For VInTe4 (P2/m), the density depends on the biaxial strain in the (001) plane. We look for the setting that gives 6.773 g/cm³, within 0.010 g/cm³, using PBE+D3(BJ) in VASP. Only a fixed set of settings can be run: 0, +0.75, +1.5 and +2.25 %.

A first calculation at 0 % gives 6.903 g/cm³.

Here the result is too high. Since stretching a crystal usually lowers its density, we can tell where to look rather than guess. The next run uses +0.75 %, and it yields 6.838 g/cm³.

From the last two points, a straight line predicts the target at roughly +1.50 %. At +1.5 %, the nearest available setting, we get 6.774 g/cm³.

That value is near enough to the target, so we stop after three runs.